Our target is a minimum direct gap of 1.192 eV for Si2GeSn3N8 (Pm), within 0.006 eV. We vary the biaxial strain in the (100) plane and calculate each setting with PBEsol in GPAW 26.7.0. The answer has to come from a fixed set of settings, because runs are possible only at -0.75, 0, +0.75 and +1.5 %.

At 0 %, our first run yields 1.230 eV. Too high. With only one run we lack a direction, so we calculate at -0.75 % and find 1.252 eV. If we draw a straight line through the last two results, it hits the target near +1.30 %. At +1.5 %, the nearest setting, we obtain 1.172 eV. A linear estimate from the last two runs points to about +0.94 %. We run at +0.75 %, the closest setting we have, and get 1.204 eV. The search ends without a match. Between the neighbouring settings +0.75 % and +1.5 % the result crosses 1.192 eV, yet both miss the tolerance. +0.75 % gives the nearest value, 1.204 eV, and the crossing lies at about +1.03 % by linear interpolation.